**Locating a crystal with a given band gap among crystals of three elements**

In this exercise, the band gap of 13 crystals of three elements is calculated one candidate at a time, using DD-RSH-CAM in the unnamed plane-wave code, until one comes within 0.200 eV of 2.662 eV. Structural relaxation was done beforehand, with r2SCAN.

Each candidate is listed below together with its mean atomic mass, which is known in advance.

```
candidate	structure	mean atomic mass (u)
NbAlO4	C2/m	31
Zn4SeS3	Pmm2	55
SrCa2O3	Immm	36
NbGaF6	R-3	35
YAlO3	R-3c	33
GaAl3N4	P6_3mc	26
GaIn3O6	R3	51
Al2Ga3Sb5	Imm2	87
MgCdTe2	I-42d	98
TeSO6	R-3	32
TeSeO6	R-3	38
ZnBeSe2	R3m	58
MgZrN2	P3m1	36
```

To guide the choice, we rely on earlier results for crystals of three elements: where the mean atomic mass is higher, the band gap is mostly smaller.

The search begins with YAlO3, for which the result is 8.300 eV. The value lies above the target, and the next choice is therefore MgCdTe2, with a higher mean atomic mass of 98 u. Its result is 2.780 eV. The target of 2.662 eV is met within the tolerance, so this is the crystal we wanted.